**Tuning the effective hole mass of HgI (I4/mmm) by pressure**

The target is an effective hole mass of 0.426 mₑ for HgI (I4/mmm), with a tolerance of 0.010 mₑ. The setting varied is the pressure. Each run uses GLLB-SC in GPAW. Structural relaxation was done separately, using r2SCAN+D3(BJ). Runs were possible only at the settings 0, 1, 2 and 3 GPa.

A first calculation at 0 GPa returns 0.614 mₑ. Since the first setting lies at one end of the range, a result that is too high leaves only one side open. The search moves to 2 GPa. This run gives 0.419 mₑ. The result falls within the tolerance. In total, the search took two runs. By interpolation, the setting for exactly 0.426 mₑ is about 1.93 GPa.